# Picking one of the crystals of three elements by its formation energy

The question here is which of 10 crystals of three elements has a formation energy of -0.606 eV/atom, within 0.060 eV/atom, where the formation energy is calculated with PBE in VASP 6.6.1 one candidate at a time. Below is the mean nearest-neighbour distance of every candidate as obtained in earlier calculations.

```
candidate         mean nearest-neighbour distance (Å)
Ge2CO6 (C2)                                     1.559
TiGeO4 (Pnc2)                                   1.887
Co4SiGe3 (R3)                                   2.350
ZnPb3Te4 (R-3m)                                 3.152
TaSeO (Cmmm)                                    2.240
CuAsSe2 (R3m)                                   2.424
Ti2Co3Mo3 (Amm2)                                2.539
ZrHgN2 (R-3m)                                   2.325
Ta5Nb3C8 (R3m)                                  2.235
In3Pt2Sn (R3m)                                  2.802
```

The choice is guided by a pattern seen in earlier results for crystals of three elements: a larger mean nearest-neighbour distance mostly comes with a higher formation energy.

For Ge2CO6, the first candidate, the calculation yields -1.363 eV/atom. Because the result is too low, we choose TiGeO4 next, whose mean nearest-neighbour distance of 1.887 Å is larger. Its value is -2.302 eV/atom. With TiGeO4 the value moved the wrong way, so factors other than the mean nearest-neighbour distance must play a part. The search goes on. Because the result is too low, we choose In3Pt2Sn next, whose mean nearest-neighbour distance of 2.802 Å is larger. Its value is -0.479 eV/atom. Because the result is too high, we choose Ti2Co3Mo3 next, whose mean nearest-neighbour distance of 2.539 Å is smaller. Its value is 0.096 eV/atom. The result for Ti2Co3Mo3 moved away from the target, against the rule of thumb, so the mean nearest-neighbour distance is clearly not all that counts. The search continues. Because the result is too high, we choose Ta5Nb3C8 next, whose mean nearest-neighbour distance of 2.235 Å is smaller. Its value is -0.637 eV/atom. With this result the search is complete, as this crystal is the one we set out to find.